# Search for a target band gap among crystals of space group P-42m

The search covers 13 crystals of space group P-42m, with the goal of a band gap of 0.211 eV to within 0.040 eV. Candidates are calculated one by one with LDA as implemented in GPAW 26.7.0.

Earlier calculations give the formation energy of each candidate, as listed in the following table.

| candidate | formation energy (eV/atom) |
|---|---|
| Si14SnPb | 0.11 |
| Cu2HgI4 | -0.50 |
| ScAlGa2N4 | -1.19 |
| Si14GeSn | 0.04 |
| Y2ScAlN4 | -1.63 |
| In4SbAs2P | -0.16 |
| Ga4SbAs2P | -0.25 |
| AlGaIn2As4 | -0.29 |
| Ag2HgI4 | -0.52 |
| AlGa2BP4 | -0.31 |
| Al4SbAs2P | -0.39 |
| AlGa2InAs4 | -0.31 |
| AlGaIn2Sb4 | -0.11 |

Earlier results for crystals of space group P-42m indicate that the formation energy and the band gap mostly move in opposite directions. Candidates with a higher formation energy are therefore expected to have a smaller band gap.

The first calculation is made for ScAlGa2N4 and yields 2.681 eV.

Since the result is above the target, a crystal with a higher formation energy is chosen next. This is Si14SnPb, whose formation energy is 0.11 eV/atom, and its result is 0.000 eV.

A straight line fitted to the previous two results reaches the target at a formation energy of about 0.01 eV/atom. Of those not yet calculated, Si14GeSn (0.04 eV/atom) comes nearest and yields 0.196 eV.

This crystal meets the target of 0.211 eV within the tolerance, and the search ends after three runs.